A worked example: the electron affinity of ZnGeN2 (Pna2_1) as a function of the thickness of a film with (100) faces

Using PBE in VASP, we will search for the thickness of a film with (100) faces at which the electron affinity of ZnGeN2 (Pna2_1) comes to 4.406 eV, allowing a deviation of 0.020 eV. For this question, the allowed settings are 5.5, 8.3, 11 and 13.8 Å. A run at any other setting is not possible.

To begin, a run at 13.8 Å yields 4.458 eV. At this point the search has one direction open: the first run used an end setting and its value was too high. So 11 Å is next, and it gives 4.457 eV.

That moved toward the target but fell short. The next run is at 8.3 Å, further along, and gives 4.415 eV. Here the result matches the target of 4.406 eV within the tolerance, and the search ends.